# Finding the pressure at which In5AsP4 (I-4) reaches a target lattice parameter a

The aim of this numerical experiment is to find the pressure at which the lattice parameter a of In5AsP4 (I-4) reaches 9.373 Å, within 0.010 Å, using GFN1-xTB calculations in tblite. Only the settings 0, 2, 4 and 6 GPa are admissible in the runs, which means that the search proceeds over these values alone.

We begin at 0 GPa, where the calculation yields 9.467 Å. As the current result is too high and pressure usually shortens the lattice parameters, the search continues on the side this indicates, with 4 GPa. That run gives 9.298 Å. A linear estimate based on the two latest runs puts the target near 2.2 GPa. Running at 2 GPa, the nearest available setting, we obtain 9.377 Å. This lies within the tolerance around the target of 9.373 Å, so the search ends here after three runs.